Screening crystals of space group Imm2 that contain phosphorus by formation energy

Goal: a formation energy of -0.2873 eV/atom, within 0.0090 eV/atom, among 10 crystals of space group Imm2 that contain phosphorus. Method: PBE in VASP, applied to one candidate after another.

For each candidate, earlier calculations provide the volume per atom. These values are collected below.

| candidate | volume per atom (Å³) |
|---|---|
| GaIn2P3 | 24.46 |
| Ga3In2As3P2 | 24.78 |
| Ga3AsP2 | 21.75 |
| In3SbPN | 25.33 |
| Ga5Sb2As2P | 25.47 |
| AlGa2As2P | 22.69 |
| Ga3In2P5 | 22.96 |
| In3SbP2 | 29.45 |
| Ga3SbAsP | 24.67 |
| Ga3In2AsP4 | 23.58 |

Earlier results on crystals of space group Imm2 that contain phosphorus help here. Where the volume per atom is larger, the formation energy is mostly higher. The next candidate is chosen on this basis.

Starting with Ga3SbAsP, we obtain -0.2596 eV/atom.

The result is too high. Ga3In2AsP4 has a smaller volume per atom, namely 23.58 Å³. It comes out at -0.3104 eV/atom.

Linear estimate from the last two results: volume per atom about 24.08 Å³. Closest remaining candidate GaIn2P3 (24.46 Å³) gives -0.2826 eV/atom.

This is the crystal we were looking for. Its result matches the target, -0.2873 eV/atom.